Worked exercise: using GFN1-xTB in tblite, determine the biaxial strain in its plane for which the mean nearest-neighbour distance of WMoSe4 (single layer) equals 2.548 Å to within 0.001 Å. We are restricted to the settings 0, +1, +2 and +3 %, since runs are possible at these and at no others.

At 0 % the calculation gives 2.533 Å. Our value is too low at this stage. Since stretching a crystal usually moves its atoms apart, the next setting to try is +2 %, and it gives 2.548 Å. This meets the target of 2.548 Å within the tolerance, and the search ends after two runs.